Finding a crystal with a chosen Young's modulus among crystals that contain tin

The search covers 11 crystals that contain tin. Its aim is a Young's modulus of 174.1 GPa, within 5.0 GPa. Each step is one calculation with PET-OMAD-S in UPET.

Earlier calculations give the mean nearest-neighbour distance of each candidate. The table lists these values.

```
candidate      structure  mean nearest-neighbour distance (Å)
BeSnAs2            I-42d                               2.3478
Si5SnC6               Cm                               1.8983
Sn4TeS3             R-3m                               2.9108
ZnSnAsP              R3m                               2.4485
Si9Sn                R3m                               2.3691
SiSn           rock salt                               2.7873
SnPb4Se5          I4/mmm                               3.0170
ScAuSn      half-Heusler                               2.7778
NbSnC2             P-3m1                               2.1220
GeSn2Te2Se         P-3m1                               2.9714
Si3Sn5             P-43m                               2.6364
```

Earlier results for crystals that contain tin show a trend. Those with a larger mean nearest-neighbour distance mostly have a lower Young's modulus. This guides the choice of candidate.

For Si5SnC6, the first candidate, the Young's modulus is 346.1 GPa. The value is too high. The search moves to a larger mean nearest-neighbour distance. For Si3Sn5, with 2.6364 Å, the result is 62.1 GPa. If the last two results are joined by a straight line, the target corresponds to a mean nearest-neighbour distance of roughly 2.3453 Å. Among those not yet calculated, BeSnAs2 (2.3478 Å) is nearest, and the result is 91.4 GPa. A result that is too low calls for a smaller mean nearest-neighbour distance. The candidate NbSnC2 has 2.1220 Å. It yields 159.7 GPa. The search ends without a match. The results so far and the rule that guided the search place the wanted mean nearest-neighbour distance between 1.8983 Å and 2.1220 Å. No untried candidate has a mean nearest-neighbour distance in that range. The closest result was that of NbSnC2, at 159.7 GPa.